Searching among films with (010) faces for a crystal with a target ionisation energy

The ionisation energy is to be calculated with PBE in CP2K 2026.2, one crystal at a time, until one of 13 films with (010) faces is found with a value of 6.328 eV, within 0.200 eV. The geometries come from a prior relaxation with PBEsol, a method other than the one used for the properties. The band gap of each candidate is known from earlier calculations and is listed in the table below.

| candidate | crystal structure | film | band gap (eV) |
|---|---|---|---|
| RbYCdAs2(010) | Cmc2_1 | 15.0 Å | 0.4 |
| PdPtSe4(010) | P2_1/c | 8.9 Å | 0.3 |
| SiO2(010) | Pna2_1 | 7.0 Å | 3.6 |
| Sc5Al5In10P4N16(010) | – | 8 Å, P at the surface | 1.2 |
| GaBSO2(010) | Ima2 | 18.0 Å | 1.2 |
| Al6Sb3As2P(010) | Cm | 12.5 Å | 0.6 |
| TiO2(010) | Pbca | 13.8 Å | 2.3 |
| SiGe5(010) | Imm2 | 12.0 Å, H-capped | 0.8 |
| SiGeO4(010) | Pc | 14.1 Å | 2.9 |
| HfO2(010) | P2_1/c | 10.4 Å | 1.9 |
| Cd4Te2SeS(010) | Cm | 4.4 Å | 2.1 |
| BaSeO3(010) | P2_1/m | 5.6 Å | 4.4 |
| Al2In3SbAs4(010) | Cm | 6.4 Å | 0.3 |

For films with (010) faces, earlier results suggest that the band gap and the ionisation energy mostly rise together. Candidates with a larger band gap are therefore expected to have a higher ionisation energy.

1. We start with PdPtSe4(010). Its ionisation energy comes out as 4.694 eV.
2. Because the last result falls short of the target, HfO2(010) is taken next for its larger band gap of 1.9 eV. Its result is 3.591 eV.
3. The result for HfO2(010) moved away from the target, against the rule of thumb, so the band gap is not all that counts. The search continues. Since the value is too low, the next crystal should have a larger band gap. The choice is BaSeO3(010), at 4.4 eV, and it yields 6.210 eV.

The result matches the target of 6.328 eV within the tolerance, and this crystal is the one sought. The search ends after three runs.